The task is to find, among 15 crystals of space group I-4 that contain selenium, one with a minimum direct gap of 1.5 eV, give or take 0.1 eV. Each candidate is calculated in turn with HSE06 in VASP 6.6.1. Each candidate's volume per atom is already known from past calculations. The table gathers them in one place.

| candidate | volume per atom (Å³) |
|---|---|
| AlAg2BSe4 | 21.869 |
| Cu2HgSnSe4 | 24.961 |
| CdAgAuSiSe4 | 25.592 |
| CdCuAgSiSe4 | 24.221 |
| CuAgHgSiSe4 | 24.304 |
| CdCu2GeSe4 | 23.487 |
| Ga2CuAgSe4 | 23.557 |
| Al4SeC2S | 15.759 |
| LiCdAgSiSe4 | 24.875 |
| Al2CuAuSe4 | 23.013 |
| MgCuAgSiSe4 | 23.674 |
| GaInCuAgSe4 | 24.990 |
| In4SeC2S | 21.282 |
| ZnCuAgSiSe4 | 22.947 |
| Na2AlBSe4 | 22.977 |

Earlier results for crystals of space group I-4 that contain selenium show a pattern. Those with a larger volume per atom mostly have a smaller minimum direct gap. That helps steer the search. First up is GaInCuAgSe4, with a result of 1.1 eV. The result is too low. The next pick is MgCuAgSiSe4, with a smaller volume per atom of 23.674 Å³. It returns 1.9 eV. Drawing a straight line through the last two results suggests a volume per atom of about 24.332 Å³. Next is CuAgHgSiSe4, which comes nearest with 24.304 Å³. It returns 0.9 eV. A straight line through the last two results puts the target at a volume per atom of about 23.926 Å³. Of the candidates left, CdCuAgSiSe4 comes nearest, at 24.221 Å³. It gives 1.4 eV. That makes this crystal the answer. It took four runs to find it.